Calculations with PBE+D3 in GPAW 26.7.0 determine the pressure at which MgZn2O3 (Imm2) has a minimum direct gap of 1.51 eV, to within 0.01 eV. The calculations use structures relaxed earlier with r2SCAN. The available settings are limited to 0, 5, 10, 15 and 20 GPa.

Run 1 at 20 GPa yields 1.77 eV. Run one sat at the edge of the available settings and came out too high. With one side left to search, 15 GPa is next. Result: 1.71 eV.

By a linear estimate the target lies at about -1.7 GPa. The next run is at the nearest available setting, 0 GPa: 1.51 eV. The target was 1.51 eV. This result is within tolerance, and the search stops here.